Screening crystals that contain selenium by minimum direct gap

Among 13 crystals that contain selenium, we seek one with a minimum direct gap of 3.6 eV, allowing a deviation of 0.1 eV. Each candidate is calculated separately with G0W0@PBE, using VASP. The geometries come from an earlier relaxation with PBEsol and were kept as they were for the present calculations. Before any calculation of the target property, the mean atomic mass of every candidate was already available, as listed below.

| candidate | mean atomic mass (u) |
|---|---|
| Ca2TeSe (R3m) | 71.7 |
| Na2Li2TeSe (R3m) | 44.4 |
| MgPbSeS (R3m) | 85.6 |
| K2PdSe2 (Immm) | 68.5 |
| InTlTeSe (Ima2) | 131.4 |
| RuTeSe (Pmn2_1) | 102.5 |
| MgZnTeSe (P3m1) | 74.1 |
| Zn2TeSe (P-4m2) | 84.3 |
| Na2Se (antifluorite) | 41.7 |
| Cd3Te2Se (I-4m2) | 111.9 |
| MgZnSe2 (P-4m2) | 61.9 |
| SrLi4Se2I2 (P4/mmm) | 58.6 |
| Y2TeSe2 (I-4m2) | 92.7 |

The choice of candidates followed a trend seen in earlier results for crystals that contain selenium, where a higher mean atomic mass mostly comes with a smaller minimum direct gap.

For MgPbSeS, the first crystal tried, the result is 1.7 eV. To bring the value up, the search turns to Na2Se, which has a lower mean atomic mass of 41.7 u. Its result is 3.7 eV. With this the search ended, since this crystal meets the target of 3.6 eV, after two runs in total.